# Effect of strain along [100] under uniaxial stress on the volume per atom of TiSiO4 (Cmmm), with a target value in view

Using PBE in VASP, I look for the strain along [100] under uniaxial stress at which TiSiO4 (Cmmm) reaches a volume per atom of 9.521 Å³, within 0.008 Å³. I can run calculations only at the following settings: 0, +0.8, +1.6 and +2.4 %.

Starting at 0 %, I get 9.361 Å³. Result so far: too low. It is known that stretching a crystal usually gives it more volume, which points to +1.6 %. That run gives 9.465 Å³. The linear estimate from the last two runs is about +2.46 %. I run the closest setting, +2.4 %, and get 9.520 Å³. It matches the target of 9.521 Å³ within the tolerance. Search complete.